Among 12 crystals of space group Pm-3m, which one has a density close to 5.9 g/cm³? We accept anything within 0.3 g/cm³. Each run is a PBEsol calculation in the unnamed plane-wave code.

We do know the mean atomic mass of every candidate. The table lists it:

| candidate | mean atomic mass (u) |
|---|---|
| Cl | 35 |
| Ir | 192 |
| Zn | 65 |
| AlFe3B | 41 |
| Ti | 48 |
| Ag | 108 |
| Sb | 122 |
| Ca3SbN | 51 |
| Ti3InN | 54 |
| Ba3PtC | 124 |
| K | 39 |
| Ba | 137 |

Among crystals of space group Pm-3m, earlier results link the two properties. A higher mean atomic mass mostly comes with a higher density. That guides the next choice.

The first candidate is Ag. Its density comes out at 9.3 g/cm³. The value is above the target. Next comes a crystal with a lower mean atomic mass: Zn, at 65 u. Its result is 6.4 g/cm³. Draw a straight line through the last two results. It puts the target at a mean atomic mass of about 58 u. Of the crystals left, Ti3InN comes nearest, at 54 u. It gives 6.3 g/cm³. That is too high. So we want a crystal whose mean atomic mass is lower. We take Ca3SbN, with a mean atomic mass of 51 u. It gives 3.8 g/cm³. Look at the window first. By our rule and the results, the mean atomic mass we want sits between 51 u and 54 u. Now look at what is left to try. Nothing untried lands between those two values. The nearest result came from Ti3InN, with 6.3 g/cm³.